## Locating the biaxial strain in the (10-10) plane at which SrAlGeH (P3m1) attains a required density

The aim here is to find the biaxial strain in the (10-10) plane for which SrAlGeH (P3m1) has a density of 4.02 g/cm³, to within 0.01 g/cm³. Calculations were carried out with VASP at the r2SCAN level. Runs are available at -1, 0, +1 and +2 % and at no other settings.

The first run, at +1 %, gives 3.96 g/cm³.

The value obtained so far is too low. Since stretching a crystal usually lowers its density, the next run was made at 0 %, which gives 4.02 g/cm³. This lies within the tolerance, and the search ends here.